For GeSnSb2Te5 (Cm), we look for the share of Te replaced by Se that brings the volume per atom to 31.8 Å³, within 0.2 Å³. Each run uses PBE in VASP. We can only run calculations at 0, 40, 60, 80 and 100 %, so those are the settings we have to work with.

Our first try is at 100 %, and it comes out at 28.6 Å³. Starting at an end of the range, we get a value that is too low. That leaves one direction to search in. 60 % comes next and gives 30.3 Å³. A straight line through the last two runs hits the target at about 25 %. The nearest setting we can use is 40 %, and it gives 31.7 Å³. That falls inside the tolerance around the target, and we are done after three runs.